The task was to identify which of 8 crystals that contain silicon has a volume per atom of 14.7 Å³ within 0.4 Å³. The volume per atom was computed successively for individual candidates with LDA in CP2K 2026.2.

The known values of the mean atomic mass for the candidates are given in the following table.

| candidate | structure | mean atomic mass (u) |
|---|---|---|
| Si3Ge2Sn | Imm2 | 58.04 |
| Ti4Ni4Si3Ge | Pm | 48.59 |
| Cd2Si2Sb3I3 | Cm | 102.70 |
| In2Ag2Si | Cm | 94.69 |
| Ti2Ni2SiGe | P2_1/m | 52.31 |
| SiGe2C | P3m1 | 46.34 |
| Ti3Si4SnS16 | I-4m2 | 36.98 |
| Si3C | P-4m2 | 24.07 |

The choice of candidates was guided by earlier results for crystals that contain silicon, in which a higher mean atomic mass mostly goes with a larger volume per atom.

For Si3Ge2Sn, the first candidate, the calculation yields 22.3 Å³.

To lower the result, we selected a crystal with a lower mean atomic mass: Ti3Si4SnS16, at 36.98 u. Its calculation yields 20.8 Å³.

Since the result is too high, Si3C, whose mean atomic mass is lower at 24.07 u, was calculated next, giving 14.2 Å³.

The search concluded without a match. On the basis of the results obtained and the rule that guided the selection, the desired crystal should have a mean atomic mass between 24.07 u and 36.98 u, but none of the untried candidates falls within this interval. The closest result was that of Si3C, at 14.2 Å³.